Tuning the band gap of ZnTe (zinc blende) by biaxial strain in the (001) plane

At what biaxial strain in the (001) plane does ZnTe (zinc blende) have a band gap of 1.243 eV, within 0.006 eV? LDA runs in VASP 6.6.1 are used to find out. The available settings are -1, -0.5, 0, +0.5 and +1 %, and nothing in between can be run.

The first run, at -0.5 %, gives 1.296 eV.
Above target. A second run at +0.5 % is needed to see the direction, and it gives 1.240 eV.
Close enough to 1.243 eV. The search stops after two runs.